A search among crystals that contain nickel for a chosen minimum optical phonon frequency

The task here is to find, among 12 crystals that contain nickel, a crystal whose minimum optical phonon frequency is 128.76 cm⁻¹ within 4.00 cm⁻¹. Each candidate is calculated in turn with MACE-MPA-0 in MACE 0.3.16.

For each candidate, the volume per atom is already known from earlier calculations, and we list it below.

<table>
<tr><th>candidate</th><th>volume per atom (Å³)</th></tr>
<tr><td>TiNiSiGe (Pm)</td><td>14.34</td></tr>
<tr><td>FeNiGe2O6 (R-3)</td><td>11.38</td></tr>
<tr><td>Ni3Au3Sn2 (P-6m2)</td><td>16.59</td></tr>
<tr><td>Fe6NiCu (P4/mmm)</td><td>11.85</td></tr>
<tr><td>Mn2FeNi4Pt (P4mm)</td><td>12.06</td></tr>
<tr><td>MnCoNi5Pd (Pmm2)</td><td>11.80</td></tr>
<tr><td>NiAu2Pt (P2/m)</td><td>15.77</td></tr>
<tr><td>Ni7Pd (P2/m)</td><td>11.56</td></tr>
<tr><td>Ba3Ni (Cmmm)</td><td>50.09</td></tr>
<tr><td>Al7GaNi4 (R3m)</td><td>15.22</td></tr>
<tr><td>Ni2Cu3AgSn2 (Amm2)</td><td>14.73</td></tr>
<tr><td>FeNi9PdPt (P4mm)</td><td>11.85</td></tr>
</table>

The search is guided by a trend seen in earlier results for crystals that contain nickel, namely that those with a larger volume per atom mostly have a lower minimum optical phonon frequency.

For TiNiSiGe, the first candidate, the calculation yields 71.67 cm⁻¹.

Too low. Following the rule of thumb, we move to a smaller volume per atom and calculate FeNiGe2O6 (11.38 Å³), which gives 146.09 cm⁻¹.

Drawing a straight line through the last two results, we expect the target near a volume per atom of 12.07 Å³. The closest remaining candidate is Mn2FeNi4Pt (12.06 Å³), which yields 103.49 cm⁻¹.

The result lies below the target, and we therefore turn to a crystal with a smaller volume per atom: MnCoNi5Pd, whose volume per atom is 11.80 Å³. It gives 128.03 cm⁻¹.

The result agrees with the target within the tolerance, so the search ends with this crystal.